Selecting from crystals of two elements by minimum direct gap

Exercise: search 12 crystals of two elements for a minimum direct gap of 9.82 eV. The tolerance is 0.20 eV. We calculate one candidate at a time with LAK in VASP 6.6.1. Each candidate's mean atomic mass is given below. These values are known before the search begins.

| candidate | structure | mean atomic mass (u) |
|---|---|---|
| ZnS | rock salt | 49 |
| AlSb | wurtzite | 74 |
| Ge3N4 | P6_3/m | 39 |
| Si3Ge5 | Cm | 56 |
| SnO2 | P6_422 | 50 |
| BN | zinc blende | 12 |
| GaAs | zinc blende | 72 |
| PbS2 | Fd-3m | 90 |
| ScN | zinc blende | 29 |
| RbBr | rock salt | 83 |
| Si2Sn | Imm2 | 58 |
| MgO | P4_2/mnm | 20 |

For crystals of two elements, earlier results link the mean atomic mass to the minimum direct gap. A higher mean atomic mass mostly comes with a smaller minimum direct gap. The search follows this trend.

The first candidate is RbBr. Its minimum direct gap comes out as 4.81 eV. We are below the target. We therefore move to a lower mean atomic mass. The candidate Ge3N4 has 39 u and gives 2.77 eV. With Ge3N4, the search took a step backwards. The mean atomic mass is evidently not the only influence. We keep searching. We are below the target. We therefore move to a lower mean atomic mass. The candidate MgO has 20 u and gives 4.27 eV. The result falls short of the target. The next candidate should have a lower mean atomic mass. We take BN, whose mean atomic mass is 12 u, and obtain 9.71 eV. The result agrees with the target 9.82 eV within the tolerance. The search ends with this crystal after four runs.